We calculate the band gap of 8 crystals that contain aluminium one by one with PBEsol+D3 in PySCF 2.15.1 until one reaches 0.5 eV within 0.1 eV. For the structures, we rely on a prior relaxation with PBE.

The table below lists the known mean atomic mass of every candidate.

| candidate | structure | mean atomic mass (u) |
|---|---|---|
| Al3SbAs2 | P3m1 | 58.76 |
| AlP | zinc blende | 28.98 |
| AlGa3P4 | P-43m | 45.01 |
| Al3Ga3Sb2As4 | Pm | 69.44 |
| Al3GaP4 | P-43m | 34.32 |
| GaAlP2 | P-4m2 | 39.66 |
| Al3As2P | P3m1 | 43.63 |
| Al6SbAs5 | P3m1 | 54.86 |

The choice follows a trend from earlier results for crystals that contain aluminium: where the mean atomic mass is higher, the band gap is mostly smaller.

1. The first candidate is Al3As2P, and its band gap comes out as 1.3 eV.
2. The value exceeds the target, so we move to Al3SbAs2, whose mean atomic mass of 58.76 u is higher. It gives 0.5 eV.

With this value within the tolerance, the search has found its crystal after two runs.